**Choice of biaxial strain in the (0001) plane for a target density in AlGa3Sb3As (R3m)**

For AlGa3Sb3As (R3m) I look for the biaxial strain in the (0001) plane that brings the density to 4.944 g/cm³ within 0.020 g/cm³. The runs are PBEsol calculations done in VASP. Only the settings -1.5, 0, +1.5 and +3 % are open to calculation.

The first run, at +1.5 %, gives 5.063 g/cm³.

The value so far is too high. Since stretching a crystal usually lowers its density, I move to +3 %, which gives 4.951 g/cm³.

This is within the tolerance, so I stop here.